Among 12 crystals that contain lanthanum, one with a volume per atom of 19.32 Å³, within 0.40 Å³, was sought. Candidates were calculated one after another with HISS, using the unnamed code.

The following table gives the known mean atomic mass of each candidate.

| candidate | structure | mean atomic mass (u) |
|---|---|---|
| LaPbO | P4/nmm | 120.7 |
| LaCuO2 | P6_3/mmc | 58.6 |
| La4SnPb3O4 | I4mm | 113.3 |
| LaY3O6 | Cm | 50.2 |
| La2O3 | P-3m1 | 65.2 |
| La2SnPbO2 | P4mm | 106.0 |
| LaYO3 | C2/m | 55.2 |
| LaSnO | P4/nmm | 91.2 |
| La3YO6 | Cm | 60.2 |
| La3Sb2S | P-3m1 | 115.4 |
| La4Sn3PbO4 | I4mm | 98.6 |
| La2NiO4 | I4/mmm | 57.2 |

In earlier results for crystals that contain lanthanum, those with a higher mean atomic mass tended to have a larger volume per atom. Candidates were chosen with this in mind.

The calculation for La4SnPb3O4, the starting candidate, gave 23.87 Å³.

The value lay above the target, so LaSnO, with a lower mean atomic mass (91.2 u), followed. It gave 23.22 Å³.

Since the value exceeded the target, the next candidate was La3YO6, with a lower mean atomic mass of 60.2 u. Its result was 15.58 Å³.

The result was too low, so a crystal with a higher mean atomic mass was taken next: La2O3, whose mean atomic mass is 65.2 u. It gave 16.28 Å³.

After four runs, the search ended without a match. The results so far and the rule that guided the search placed the mean atomic mass of the wanted crystal between 65.2 u and 91.2 u, but none of the untried candidates fell in that range. The closest result was that of La2O3, at 16.28 Å³.